The task is to identify, among 13 crystals of three elements, one with a density of 3.8 g/cm³ within 0.3 g/cm³. Calculations with PET-MAD-S 1.6 in UPET 0.3.1 are carried out for one candidate at a time. The table below gives the known mean atomic mass for every candidate.

```
candidate         structure  mean atomic mass (u)
Sr2AuP                 Cmcm                100.80
ScAl3N4                P3m1                 22.74
GaIn4Bi5                R3m                157.39
KIO3                 P2_1/m                 42.80
Na2AgSn            P6_3/mmc                 68.14
Sr3Ge2As4            P2_1/c                 78.65
Si12Ge3Sn                Cm                 42.10
TiTa2C3              I4/mmm                 74.30
LuCu2Si2             I4/mmm                 71.65
Al4Ga3As7               R3m                 60.11
CsSnI3     cubic perovskite                126.46
LiGa2Pt             Heusler                 85.37
VWN2                   Imm2                 65.70
```

The choice among the candidates draws on earlier results for crystals of three elements, in which those with a higher mean atomic mass mostly also have a higher density. The first candidate is ScAl3N4, whose density comes out as 3.3 g/cm³. As the value is too low, the search moved to a higher mean atomic mass, taking Si12Ge3Sn (42.10 u). The outcome was 3.3 g/cm³. The last result is too low, so a crystal with a higher mean atomic mass was taken next: KIO3, with a mean atomic mass of 42.80 u. It gave 3.7 g/cm³. The result matches the target of 3.8 g/cm³, so this is the crystal that was looked for.